Search for a target formation energy among crystals that contain lead

The aim is to find which of 9 crystals that contain lead has a formation energy of -2.7760 eV/atom, within 0.1000 eV/atom. The formation energy is calculated for one candidate at a time with r2SCAN in VASP 6.6.1. Values of volume per atom from earlier calculations are available for all candidates and are given below.

| candidate | volume per atom (Å³) |
|---|---|
| NaHfNbPbO6 (F-43m) | 13.19 |
| InRu2Pb3 (Fmmm) | 23.42 |
| Ni2PbO3 (Cmmm) | 13.48 |
| CsPbF3 (R3c) | 22.03 |
| ScPbBiTe4 (I-4m2) | 34.82 |
| Li2PbO2 (C2/c) | 14.28 |
| PtPb2 (P31m) | 26.11 |
| BaPb2 (CdI2 type) | 37.99 |
| ZnCd3PbTe4Se (C222) | 34.72 |

Earlier results for crystals that contain lead show that a larger volume per atom mostly goes with a higher formation energy. This tendency guided the choice of candidates.

For the first candidate, InRu2Pb3, the formation energy comes out as 0.3132 eV/atom.

Since the result is too high, Ni2PbO3 is chosen next for its smaller volume per atom of 13.48 Å³. Its calculated value is -0.9524 eV/atom.

The result lies above the target, so NaHfNbPbO6, whose volume per atom is smaller at 13.19 Å³, is calculated next. It yields -2.7968 eV/atom.

This crystal is therefore the one sought.